**Which of the crystals that contain lanthanum has the wanted band gap**

The goal is to find, among 12 crystals that contain lanthanum, a crystal whose band gap is 5.218 eV to within 0.100 eV. The band gap was computed with r2SCAN in VASP 6.6.1, candidate by candidate. These are the mean nearest-neighbour distance values from earlier calculations, one per candidate:

```json
[
  {"candidate": "Ba2LaTlCu2O7", "structure": "Pmm2", "mean nearest-neighbour distance (Å)": 2.172},
  {"candidate": "LaAlO3", "structure": "P-6m2", "mean nearest-neighbour distance (Å)": 2.087},
  {"candidate": "La2Y2Sc2O9", "structure": "P3m1", "mean nearest-neighbour distance (Å)": 2.241},
  {"candidate": "LaYSi2O7", "structure": "C2/m", "mean nearest-neighbour distance (Å)": 1.753},
  {"candidate": "La2TiZnO6", "structure": "R-3", "mean nearest-neighbour distance (Å)": 2.056},
  {"candidate": "La2AlFeO6", "structure": "P4/mmm", "mean nearest-neighbour distance (Å)": 2.057},
  {"candidate": "La3GaIn2Pt3", "structure": "Amm2", "mean nearest-neighbour distance (Å)": 2.889},
  {"candidate": "Na2La2Si3O10", "structure": "I4/mmm", "mean nearest-neighbour distance (Å)": 1.891},
  {"candidate": "Ba2LaTaCu2O8", "structure": "P4/mmm", "mean nearest-neighbour distance (Å)": 2.146},
  {"candidate": "La2ZrS2N2", "structure": "P-6m2", "mean nearest-neighbour distance (Å)": 2.510},
  {"candidate": "NaLaHfTiO6", "structure": "F-43m", "mean nearest-neighbour distance (Å)": 2.122},
  {"candidate": "LaCuSeO", "structure": "P4/nmm", "mean nearest-neighbour distance (Å)": 2.441}
]
```

Among crystals that contain lanthanum, the earlier data show mean nearest-neighbour distance and band gap mostly moving in opposite directions: a larger mean nearest-neighbour distance usually means a smaller band gap. The choice of candidates follows that.

I started with NaLaHfTiO6, which gives 2.906 eV.

Since the result is below the target, I picked a crystal with a smaller mean nearest-neighbour distance, LaYSi2O7 with 1.753 Å, and got 5.248 eV.

It's within the tolerance, so this is the one. Total: two runs.